## Biaxial strain in the (100) plane required for a given in-plane stress in Mo4As3P (C2)

Calculations with LDA in Quantum ESPRESSO locate the biaxial strain in the (100) plane that brings the in-plane stress of Mo4As3P (C2) to 2.07 GPa, within 0.50 GPa. The computed data cover only the settings -1, -0.5, +0.5 and +1 %.

The first run, at -1 %, gives -4.82 GPa.
It is known that more stretching needs more tensile stress. As the value obtained so far is too low, +0.5 % is chosen next and yields 2.20 GPa.
The result matches the target of 2.07 GPa within the tolerance, so the search ends after two runs.